# Searching crystals of space group P-6m2 for a crystal with a given minimum direct gap

We calculate the minimum direct gap of 9 crystals of space group P-6m2 one by one with SCAN in VASP until one reaches 1.750 eV within 0.060 eV. We already know the mean atomic mass of all candidates, as the following table shows.

```
candidate   mean atomic mass (u)
SiGe3                      61.49
KCdHCO3                    30.36
K2Be2SbAs                  48.82
SiC                        20.05
InAlN2                     42.45
Li6AsP                     18.44
KCdCClO3                   35.28
Li2Be2SbAs                 38.10
Na2Be2SbAs                 43.45
```

Among crystals of space group P-6m2, a higher mean atomic mass mostly goes with a smaller minimum direct gap, according to earlier results. The search uses this to pick candidates.

Our first calculation, for KCdCClO3, yields a minimum direct gap of 2.093 eV. To bring the value down, we take InAlN2, a crystal with a higher mean atomic mass of 42.45 u. The result is 1.746 eV. With this result the crystal matches 1.750 eV, and the search stops after two runs.